Among 13 crystals that contain iodine, I looked for one with an electronic permittivity of 2.43 (within 0.10), calculating candidates one by one with r2SCAN in the unnamed code.

Listed here is the minimum direct gap of each candidate, as obtained in earlier calculations.

```
candidate            minimum direct gap (eV)
AgI (zinc blende)                       1.82
TlPbI3 (Cmcm)                           2.53
Cs2IBr (R-3m)                           4.46
InI3O9 (P6_3)                           4.09
AcI3 (P6_3/m)                           3.32
Cs2ZrI6 (Fm-3m)                         2.12
PbIF (P4/nmm)                           2.43
LiCuIBr (P3m1)                          2.21
In2Ag2IBr2Cl (P4mm)                     2.03
GaI3O9 (P6_3)                           4.01
K2ICl (P4/mmm)                          4.90
RbI (rock salt)                         4.45
Ag3IBr2 (P-3m1)                         1.37
```

Among crystals that contain iodine, a larger minimum direct gap has generally gone together with a lower electronic permittivity in earlier results. The selection here is guided accordingly.

1. The first candidate is PbIF, with a calculated electronic permittivity of 5.14.
2. The value is too high. Moving to a larger minimum direct gap, the next candidate was K2ICl, with 4.90 eV, and it gave 2.47.

This crystal is therefore the one that was sought.